Goal: find, among 9 crystals that contain nitrogen, one with an effective electron mass of 0.65 mₑ (±0.03 mₑ). Each candidate is calculated in turn with PBEsol in CP2K.

Earlier calculations give the band gap of each candidate:

<table>
<tr><th>candidate</th><th>band gap (eV)</th></tr>
<tr><td>ScAl2N3 (I-4m2)</td><td>2.3</td></tr>
<tr><td>Hf2Si3GeN8 (Pm)</td><td>2.2</td></tr>
<tr><td>Al2GaBN4 (I-42m)</td><td>3.0</td></tr>
<tr><td>CaTaNO2 (P4/mmm)</td><td>0.5</td></tr>
<tr><td>Hf2GeN4 (P2_1/m)</td><td>1.5</td></tr>
<tr><td>InAlN2 (C2)</td><td>1.0</td></tr>
<tr><td>HfSn2N4 (P2_1/m)</td><td>0.8</td></tr>
<tr><td>ZrSiN2O (Cc)</td><td>3.3</td></tr>
<tr><td>ZrSi5N8 (Pm)</td><td>2.5</td></tr>
</table>

Going by past results for crystals that contain nitrogen, those with a larger band gap mostly show a larger effective electron mass, and the candidate is chosen accordingly.

Starting with Hf2GeN4: 0.41 mₑ.

Fell short. Next, Hf2Si3GeN8, whose band gap is larger at 2.2 eV, gives 0.65 mₑ.

So this one matches 0.65 mₑ, and the search ends here.